The lattice parameter a of ZnPbSeS (P4/mmm) as a function of pressure

The question here: at what pressure does the lattice parameter a of ZnPbSeS (P4/mmm) reach 3.920 Å, within 0.005 Å? We answer it with r2SCAN calculations in VASP. Calculations can be done at 0, 2, 4 and 6 GPa and at no other settings.

Starting at 0 GPa, we obtain 3.988 Å. The current value is too high. From physics, pressure usually shortens the lattice parameters, so the search moves on to 2 GPa. The result is 3.950 Å. The last two runs, joined by a straight line, point to roughly 3.6 GPa. We take 4 GPa, the nearest option, which gives 3.917 Å. That meets the target, so we stop after three runs.